Question: at which pressure does the density of RuMoN (I-4m2) reach 10.10 g/cm³, within 0.02 g/cm³? We answer this with PBE calculations in the unnamed code. Runs are only possible at 0, 4, 8 and 12 GPa.

We start at 0 GPa. The result is 9.80 g/cm³.

The search stands at a value that is too low. It is known that pressure raises the density. Following that, the next setting is 8 GPa. It gives 10.09 g/cm³. That is close enough to 10.10 g/cm³. We stop after two runs.